**Finding the biaxial strain in the (11-20) plane that gives ZrRuP (P-62m) a chosen volume per atom**

We want to find the biaxial strain in the (11-20) plane at which ZrRuP (P-62m) has a volume per atom of 15.010 Å³, within 0.020 Å³. To find it, we use calculations with PBEsol, carried out in VASP 6.6.1. Calculations are available only at the following settings: -1, -0.5, 0, +0.5 and +1 %.

At 0 %, the first calculation gives 14.923 Å³. The value so far is too low. Since stretching a crystal usually gives it more volume, the next setting should lie on the side this indicates, so we try +0.5 %. It gives 15.008 Å³. This is within the tolerance of the target, so the search ends here.